Searching crystals of space group R3m for a target elastic constant C11

We look for a crystal with an elastic constant C11 of 145.63 GPa, give or take 3.00 GPa, among 8 crystals of space group R3m. Each candidate is calculated in turn with PET-OMat-S in UPET.

For each candidate, the mean nearest-neighbour distance from earlier calculations is listed here.

| candidate | mean nearest-neighbour distance (Å) |
|---|---|
| MnZnSeS | 2.612 |
| HfVMoC2 | 2.133 |
| GaIn4Sb5 | 2.819 |
| Al3Ga2Sb2As3 | 2.538 |
| Al2TeC | 2.156 |
| NaYBr2Cl2 | 2.852 |
| Al3CoN | 1.898 |
| MgMnAs2 | 2.432 |

In crystals of space group R3m, as earlier results show, the elastic constant C11 mostly decreases as the mean nearest-neighbour distance becomes larger. This served as our guide in the search.

We start with MgMnAs2, which gives 66.48 GPa. To bring the value up, we take Al2TeC, which has a smaller mean nearest-neighbour distance (2.156 Å). This gives 144.82 GPa. This crystal is the one the search was after. Finding it took two runs in total.